The biaxial strain in the (0001) plane giving HfSe2 (R-3m) a strain normal to the plane of -1.61 % (within 0.20 %) is sought. Each run uses rev-vdW-DF2 in Quantum ESPRESSO 7.5. Runs are available only at -3, -1.5, +1.5 and +3 %.

At -1.5 %: 0.76 %. The result is too high, and a crystal that is stretched in a plane usually gets thinner across it. That points to +3 %, which was run next and gives -1.66 %. This is within the tolerance around the target of -1.61 %, so the search ends here after two runs. By interpolation, -1.61 % falls at roughly +2.91 %.